# Which of the crystals of three elements has the wanted mean nearest-neighbour distance: work so far

Which of the 9 crystals of three elements reaches a mean nearest-neighbour distance of 2.025 Å, within 0.020 Å? We answer this by calculating candidates one at a time with r2SCAN in VASP. The candidates and their known mean atomic mass are listed in the table.

```
candidate,structure,mean atomic mass (u)
Li7NbAs4,C2/c,36.8
CdSiB4,Pmmm,30.6
Al4Co2Ni,Cm,40.6
AlCuAg2,Cm,76.6
HfSnO4,P4/nbm,60.2
Al2GaAs3,Cm,58.1
Mg4Te3S,Cm,64.0
FeCoNi2,Pm,58.0
InAgBr4,P2_1/c,90.4
```

A useful guide comes from earlier results for crystals of three elements: where the mean atomic mass is higher, the mean nearest-neighbour distance is mostly larger as well. The search begins with InAgBr4, with a mean nearest-neighbour distance of 2.676 Å. That is too high, so the next candidate should have a lower mean atomic mass. We chose Al4Co2Ni, whose mean atomic mass is 40.6 u, and it gives 2.420 Å. The result is above the target, which points to a crystal with a lower mean atomic mass. Next is CdSiB4 (30.6 u), giving 2.024 Å. That matches the target of 2.025 Å within the tolerance, and the search ends after three runs.